This section determines the biaxial strain in the (11-20) plane for which the band gap of HfSi2N4 (R3m) is 2.424 eV within 0.020 eV. All runs use PBE in CP2K 2026.2. Structural relaxation had been carried out beforehand with PBEsol. Runs are available at -3, -2, -1 and 0 % and at no intermediate or further settings.

At -2 %, the first calculation gives 2.256 eV. This is too low. Since one run does not show which direction to go, a second run is made at 0 %. It gives 2.530 eV.

The straight line through the two most recent results crosses the target at about -0.8 %. At -1 %, the nearest setting available, the result is 2.422 eV. This is sufficiently close to the target of 2.424 eV, so the search ends after three runs.